**A target ionisation energy among films that contain phosphorus**

There are 14 films that contain phosphorus to choose from. We want an ionisation energy of 5.167 eV, with a tolerance of 0.030 eV. VASP computes one candidate at a time with TPSS. The crystal structures were relaxed beforehand with PBEsol.

From earlier calculations we have the following band gaps.

| candidate | crystal structure | film | band gap (eV) |
|---|---|---|---|
| AlGa2In2P5(010) | Imm2 | 6.0 Å | 0.3 |
| Al3AsP2(11-20) | P3m1 | 9.8 Å | 0.9 |
| AlGa2SbP2(11-20) | – | 8 Å, Sb at the surface | 0.9 |
| Al2Ga4SbAsP4(11-20) | – | 8 Å, As at the surface | 1.0 |
| In3As2P(010) | Imm2 | 19.2 Å | 0.7 |
| AlPO4(100) | I-4 | 10.1 Å | 4.3 |
| BP(10-10) | wurtzite | 11.0 Å | 0.6 |
| Al5As2P3(11-20) | R3m | 7.9 Å | 1.3 |
| Al3Ga2As3P2(100) | Imm2 | 5.9 Å | 0.2 |
| Al2PN(11-20) | R3m | 6.9 Å | 1.5 |
| GaAlP2(11-20) | P3m1 | 5.8 Å | 1.2 |
| Ga3In2As4P(100) | I-4m2 | 8.2 Å | 1.0 |
| Al2Ga4BiSbP4(11-20) | – | 8 Å, Bi at the surface | 0.9 |
| GaIn4Sb2P3(11-20) | R3m | 6.4 Å | 0.4 |

For films that contain phosphorus, band gaps and ionisation energies mostly rise together in earlier results. So a larger band gap points to a higher ionisation energy. The choice follows this rule.

First candidate: Al2Ga4BiSbP4(11-20), with an ionisation energy of 4.787 eV.

This is too low. So a crystal with a larger band gap comes next. That is Al5As2P3(11-20), with a band gap of 1.3 eV. It gives 5.646 eV.

The last two results define a straight line. It reaches the target at a band gap of roughly 1.1 eV. The nearest candidate left is GaAlP2(11-20), at 1.2 eV, which gives 5.746 eV.

The value for GaAlP2(11-20) moved further from the target. The tendency with band gap does not hold here. The search proceeds. To bring the value down, the next candidate has a smaller band gap. This is Al2Ga4SbAsP4(11-20) at 1.0 eV, giving 5.175 eV.

That is the crystal we wanted. The search took four runs.